# Candidates among crystals of three elements with a prescribed effective hole mass

Among 10 crystals of three elements, a crystal with an effective hole mass of 1.669 mₑ, within 0.050 mₑ, is sought. Calculations with mBJ in VASP are carried out for one candidate after another. The geometries were taken from an earlier relaxation with PBEsol.

For each candidate, the minimum direct gap had already been calculated. These values are collected in the table below.

```
candidate                  minimum direct gap (eV)
LuAlO3 (P-3m1)                                4.93
PbSe2O5 (P2_1/c)                              3.92
Al3Ga4N7 (R3m)                                3.43
GaAlP2 (P3m1)                                 2.52
TiSnO3 (cubic perovskite)                     1.48
CdGeN2 (R-3m)                                 1.99
Mg3Cd5O8 (P3m1)                               1.59
AlIn2N3 (Cm)                                  1.60
SnC2O6 (C2)                                   5.03
AlGa3Sb4 (Pmm2)                               1.09
```

Earlier results for crystals of three elements show that those with a larger minimum direct gap mostly have a larger effective hole mass. This was used to guide the choice of candidates.

The calculation for the first candidate, Al3Ga4N7, yields 0.778 mₑ. With the result too low, SnC2O6 is taken next, as its minimum direct gap of 5.03 eV is larger. It gives 2.352 mₑ. The straight line through the two latest results indicates a minimum direct gap of about 4.34 eV. Among those left, PbSe2O5, at 3.92 eV, is nearest. It yields 1.601 mₑ. Since the value is too low, a candidate with a larger minimum direct gap is chosen. LuAlO3 (4.93 eV) gives 1.661 mₑ. The target 1.669 mₑ is thereby met, so this crystal was taken as the one looked for.